## Search for the strain along [110] under uniaxial stress that gives FeSi (P2_13) the wanted density

For FeSi (P2_13), the strain along [110] under uniaxial stress was sought at which the calculated density equals 6.44 g/cm³ within 0.01 g/cm³. All runs used PBEsol in GPAW 26.7.0. Runs are restricted to -1.5, 0, +1.5 and +3 %.

A value of 6.39 g/cm³ is obtained in the first run, at +1.5 %. Because stretching a crystal usually lowers its density, a result that is too low points to 0 % as the next setting. That run gives 6.44 g/cm³. With 6.44 g/cm³ at 0 %, the target is met after two runs.